We want to know at which pressure the change in volume per atom of Al (fcc) comes to -6.1 %, give or take 0.4 %. The calculations were done with PBEsol in SIESTA. Keep in mind that we can run it at 3, 6, 9 and 12 GPa, and at no other setting.

The first setting tried was 12 GPa, and it gave -10.6 %.

Next comes 9 GPa, with a result of -8.5 %. The reason for this choice is that the first run, at an end of the available settings, gave a value that was too low, which leaves only one side open.

A straight line through the last two runs reaches the target at about 5.6 GPa. The nearest setting available is 6 GPa, which gave -6.1 %.

This result is close enough to -6.1 %, so no further runs are needed. The search took three runs in total.